**The strain along [001] under uniaxial stress at which NaHO (P2_1/m) reaches a chosen minimum direct gap**

I looked for the strain along [001] under uniaxial stress at which NaHO (P2_1/m) has a minimum direct gap of 2.886 eV, allowing 0.002 eV either way, using LDA in GPAW 26.7.0. All structures had first been relaxed with PBEsol, and the calculations were made on those. As it stands, we can compute results at -2.4, -1.2, 0, +1.2 and +2.4 % and at no other settings.

The first run, at -1.2 %, gave 2.925 eV. This value is too high. As one run does not show which way to go, I tried +1.2 % next, which gave 2.883 eV. The results at -1.2 % and +1.2 % bracket the target. The next run, at 0 % between them, gave 2.887 eV. As this is within the tolerance, no further runs were needed. The search took three runs in total. Interpolating between the runs, exactly 2.886 eV would be reached at about +0.30 %.